Here the task is to find, among 15 crystals that contain nickel, a crystal whose volume per atom is 11.64 Å³, with a tolerance of 0.10 Å³. Each candidate is calculated separately with EAM, running LAMMPS.

I already know the mean atomic mass of all candidates. Here it is:

| candidate | structure | mean atomic mass (u) |
|---|---|---|
| Ti3Ni4 | R-3 | 54.1 |
| Fe6Co5Ni | Pmmm | 57.4 |
| FeNiPt | P3m1 | 103.2 |
| Fe2Ni2AuPt3 | Pmm2 | 126.4 |
| Ni3Pd | Imm2 | 70.6 |
| AlNi3 | Fm-3m | 50.8 |
| Fe7Ni | P4/mmm | 56.2 |
| NiAgAu2 | F-43m | 140.1 |
| Co3Ni2Pd2 | R3m | 72.4 |
| Co2Ni5Pt | I4/mmm | 75.8 |
| Fe2CoNi4Pd | Pmmm | 64.0 |
| NiCu6Pt | P-6m2 | 79.4 |
| CoNi4Pd8Pt3 | R3m | 108.1 |
| Ni7Pt | C2/m | 75.7 |
| Fe3Ni5Pt4 | Pmmm | 103.4 |

Earlier results for crystals that contain nickel show that those with a higher mean atomic mass mostly have a larger volume per atom. I use this to guide my choice. My first choice is Co2Ni5Pt, with a result of 11.19 Å³. The value falls short, so I look for a higher mean atomic mass and pick NiCu6Pt, at 79.4 u. Its result is 11.66 Å³. This is close enough to the target of 11.64 Å³, so I stop here with this crystal after two runs.